## Finding the biaxial strain in the (110) plane that gives GaP (zinc blende) the wanted strain normal to the plane

For GaP (zinc blende) I looked for the biaxial strain in the (110) plane that gives a strain normal to the plane of −0.53 %, accepting a deviation of up to 0.10 %. The calculations were done with PET-OMAD-S in UPET. My runs are limited to -2, -1, +1 and +2 %.

My first setting was +2 %, which gives −1.06 %.

Status: the value is too low. From physics, a crystal that is stretched in a plane usually gets thinner across it. I therefore ran −1 % next, which returned 0.64 %.

From the last two runs, a linear estimate points to about +1.1 %, so I chose +1 % as the nearest available setting. It gives −0.55 %.

That meets the target within tolerance. I ended the search after three runs.